The target is a formation energy of -1.5648 eV/atom, with a tolerance of 0.1000 eV/atom, among 14 crystals of space group P4/mmm that contain chlorine. Each candidate is calculated in turn with SevenNet-0 in SevenNet.

From earlier calculations, the candidates have the following values of the volume per atom.

| candidate | volume per atom (Å³) |
|---|---|
| DyY2ClO4 | 17.130 |
| Li2ClF | 13.204 |
| LuY2ClO4 | 16.682 |
| Cs2CdPbCl6 | 34.192 |
| KNaCl2 | 28.346 |
| TbY2ClO4 | 17.253 |
| Li4BrCl3 | 18.165 |
| Na4BrCl3 | 22.347 |
| Ag6BrClO2 | 18.126 |
| NaAuCl2 | 21.933 |
| TaClO2 | 18.870 |
| Au4BrCl3 | 20.211 |
| SmY2ClO4 | 17.644 |
| NdY2ClO4 | 17.958 |

For crystals of space group P4/mmm that contain chlorine, earlier results suggest that the formation energy is mostly higher where the volume per atom is larger. Candidates are chosen with this in mind. The first candidate is KNaCl2, and its formation energy comes out as -1.9106 eV/atom. That is too low, so a crystal with a larger volume per atom comes next: Cs2CdPbCl6, with 34.192 Å³. It gives -1.5727 eV/atom. That makes it the crystal sought, and the search stops after two runs.